Point defects in crystals that contain aluminium: looking for a chosen substitution energy

The question now is which of 13 point defects in crystals that contain aluminium has a substitution energy of 4.2 eV, to within 0.3 eV. I calculate the substitution energy with PBEsol in the unnamed plane-wave code, one candidate at a time. For each candidate the change in volume per atom is already available from earlier calculations. I list them here.

```
candidate  crystal structure                      defect  change in volume (%)
Ti2AlN              P6_3/mmc  Sn-doped, cell of 32 atoms                  2.04
Al4C3                   R-3m  Sb-doped, cell of 63 atoms                  3.84
Al5As2P3               I-4m2  Si-doped, cell of 50 atoms                 −0.66
TiAl2O5                 Cmcm  Cd-doped, cell of 48 atoms                  3.17
TiV3Al2C2               P3m1  Cd-doped, cell of 32 atoms                  1.32
Ta6AlSiC4              P-6m2   N-doped, cell of 48 atoms                 −0.12
AlPO4                    I-4  Ga-doped, cell of 30 atoms                 −1.22
Al2Fe6C               P4/mmm  Co-doped, cell of 36 atoms                 −0.14
ScAlN2                  C2/m   S-doped, cell of 48 atoms                  2.35
AlCu                    C2/m  Ga-doped, cell of 30 atoms                  0.04
AlFeCo2              Heusler  Ga-doped, cell of 32 atoms                  0.06
GaAlN2                  P3m1  Ge-doped, cell of 48 atoms                  3.46
MgAl2Cu                 Cmcm  Li-doped, cell of 48 atoms                 −0.25
```

Among point defects in crystals that contain aluminium, a larger change in volume per atom has mostly gone with a higher substitution energy in earlier results, so I let that steer the search.

Starting with N-doped Ta6AlSiC4, I get −0.7 eV.

Too low, then. I move to Cd-doped TiAl2O5, whose change in volume per atom is larger at 3.17 %, and get 7.6 eV.

A straight line through the last two results puts the target at a change in volume per atom of about 1.82 %. Of the crystals left, Sn-doped Ti2AlN comes nearest, at 2.04 %, and it gives 4.2 eV.

This is near enough to 4.2 eV, and I take this crystal as the one sought.